Goal: a volume per atom of 26.3 Å³ (tolerance 0.1 Å³) for Ga2SbAs (R3m), by adjusting the biaxial strain in the (10-10) plane. Method: PBEsol in VASP. I can only run calculations at the following settings: -1, 0, +1 and +2 %.

The first run, at 0 %, gave 25.6 Å³. The value so far is too low. Since stretching a crystal usually gives it more volume, I moved to +1 %, which gave 26.0 Å³. A straight line through the last two runs reaches the target at about +1.8 %. The nearest available setting is +2 %, which gave 26.3 Å³. The result lies within the tolerance of the target, so no further runs are needed.